Biaxial strain in the (010) plane as a route to a target volume per atom in Ag2HgSiTeSe3 (Cm)

For Ag2HgSiTeSe3 (Cm), we seek the biaxial strain in the (010) plane at which the volume per atom comes to 26.815 Å³ within 0.030 Å³, using r2SCAN calculations in VASP. Calculations are available only at -1.5, -0.75, 0, +0.75 and +1.5 %, so the answer must be chosen from these settings.

The first run, at 0 %, gives 27.145 Å³. The value so far is too high. Since stretching a crystal usually gives it more volume, the next run uses −1.5 %, which gives 26.807 Å³. The target of 26.815 Å³ is thereby reached within the tolerance, after two runs in total.